Task: among 12 films with (10-10) faces, find one with an electron affinity of 3.654 eV, within 0.070 eV. Each candidate is calculated in turn with HSEsol in VASP 6.6.1. Before these calculations, the structures were relaxed with PBEsol.

The table below gives the band gap for each candidate. The values come from earlier calculations.

\begin{tabular}{lrrr}
\hline
candidate & crystal structure & film & band gap (eV) \\
\hline
GaSb(10-10) & wurtzite & 14.9 Å & 0.9 \\
Si(10-10) & P6\_3/mmc & 13.3 Å, H-capped & 1.3 \\
ScAl2Ga3N6(10-10) & P31m & 14.5 Å & 3.6 \\
ZnSe(10-10) & wurtzite & 13.8 Å & 2.7 \\
ZnO(10-10) & wurtzite & 11.2 Å & 2.4 \\
Pb3Te2Se(10-10) & P-3m1 & 15.5 Å & 0.9 \\
C(10-10) & P6\_3/mmc & 6.5 Å, H-capped & 3.1 \\
InSb(10-10) & – & 12 Å, Sb at the surface & 1.2 \\
InN(10-10) & wurtzite & 12.3 Å & 0.9 \\
In3BiSb2(10-10) & – & 12 Å, Bi at the surface & 0.9 \\
Al6SeC3S2(10-10) & P31m & 10.4 Å & 2.3 \\
In3Sb2P(10-10) & – & 12 Å, P at the surface & 0.9 \\
\hline
\end{tabular}

The rule for films with (10-10) faces is simple. A larger band gap mostly comes with a smaller electron affinity. So band gap guides the search.

Start with InSb(10-10). The result is 3.813 eV. This is too high, so we need a larger band gap. Si(10-10) has 1.3 eV. Its result is 3.626 eV. This is the crystal we were looking for.